Aim: the pressure that brings the lattice parameter a of Sn (diamond) to 6.570 Å, within 0.006 Å. Method: PBE in VASP. I can run the calculations only at the following settings: 0, 0.5, 1, 1.5 and 2 GPa.

I begin with a run at 0 GPa and obtain 6.656 Å. The last run left the value too high. Given that pressure usually shortens the lattice parameters, the next setting should be 1 GPa. With it I get 6.597 Å.

I estimate the target at about 1.46 GPa with a straight line through the previous two runs. Running at 1.5 GPa, the nearest setting, I obtain 6.570 Å. This is close enough to 6.570 Å, so no further run is needed.